Aim: find the biaxial strain in the (001) plane at which SiGeO4 (Cmmm) has a minimum direct gap of 2.81 eV, within 0.02 eV. Method: PBEsol, run in VASP. Calculations are limited to -1, 0, +1 and +2 %.

The first run, at 0 %, gives 3.04 eV. That is too high, and one run does not show which way to go. A second run at +2 % gives 2.80 eV. This lies close enough to the target of 2.81 eV, and the search stops after two runs.